### The strain along [001] under uniaxial stress at which HfO2 (P4_2/nmc) reaches a given transverse strain

The target is a transverse strain of 0.187 % for HfO2 (P4_2/nmc), within 0.020 %. The setting to vary is the strain along [001] under uniaxial stress. Each run uses MACE-MPA-0+D3(BJ) in MACE 0.3.16. Runs are possible only at -2.4, -1.2, +1.2 and +2.4 %.

The first run is at +1.2 %. It gives -0.090 %.

At this point the value is too low. The next setting follows from a known fact: a crystal that is stretched in one direction usually shrinks across it. So we take -1.2 %. This gives 0.098 %.

A straight line through the last two runs reaches the target at about -2.3 %. The nearest available setting is -2.4 %. It gives 0.196 %.

That is close enough. The search took three runs.

The table below lists all runs in the order in which they were made.

| strain (%) | transverse strain (%) |
|---|---|
| 1.2 | -0.090 |
| -1.2 | 0.098 |
| -2.4 | 0.196 |